Searching films with (11-20) faces for a chosen ionisation energy

Among 13 films with (11-20) faces, which has an ionisation energy of 4.872 eV? We accept a deviation of 0.080 eV. The ionisation energy comes from HSE06 calculations in the unnamed code, one candidate at a time. Before these calculations, each structure was relaxed with r2SCAN. From earlier calculations, the candidates have these band gaps:

<table>
<tr><th>candidate</th><th>crystal structure</th><th>film</th><th>band gap (eV)</th></tr>
<tr><td>AlInP2(11-20)</td><td>R3m</td><td>8.0 Å</td><td>2.11</td></tr>
<tr><td>Si6GeC(11-20)</td><td>R3m</td><td>3.7 Å</td><td>1.07</td></tr>
<tr><td>MgZn2Cd2Te5(11-20)</td><td>R3m</td><td>4.5 Å</td><td>3.08</td></tr>
<tr><td>MgMoN2(11-20)</td><td>P6_3/mmc</td><td>7.2 Å</td><td>0.77</td></tr>
<tr><td>LaYO3(11-20)</td><td>P-3m1</td><td>3.8 Å</td><td>3.85</td></tr>
<tr><td>LiNbO2(11-20)</td><td>P6_3/mmc</td><td>4.3 Å</td><td>0.64</td></tr>
<tr><td>ScInCu2O4(11-20)</td><td>P-3m1</td><td>4.9 Å</td><td>1.63</td></tr>
<tr><td>ScGaCu2O4(11-20)</td><td>P-3m1</td><td>6.2 Å</td><td>2.43</td></tr>
<tr><td>AlGa2In2Sb5(11-20)</td><td>R3m</td><td>9.0 Å</td><td>1.26</td></tr>
<tr><td>AlGa4As5(11-20)</td><td>R3m</td><td>8.0 Å</td><td>1.68</td></tr>
<tr><td>Hg3TeS2(11-20)</td><td>P3m1</td><td>4.4 Å</td><td>2.02</td></tr>
<tr><td>AlGaIn3Sb5(11-20)</td><td>R3m</td><td>9.0 Å</td><td>1.30</td></tr>
<tr><td>MgZn2N2(11-20)</td><td>P-3m1</td><td>9.9 Å</td><td>1.47</td></tr>
</table>

Earlier results on films with (11-20) faces show band gap and ionisation energy rising together in most cases. So a larger band gap points to a higher ionisation energy.

AlInP2(11-20) is tried first. Its ionisation energy is 5.947 eV. Since the value is too high, the next candidate has a smaller band gap. That is MgMoN2(11-20), with 0.77 eV. Its result is 3.885 eV. A straight line through the last two results puts the target at a band gap of about 1.41 eV. The closest remaining candidate is MgZn2N2(11-20), at 1.47 eV. It gives 4.897 eV. So this crystal is the one. The search took three runs.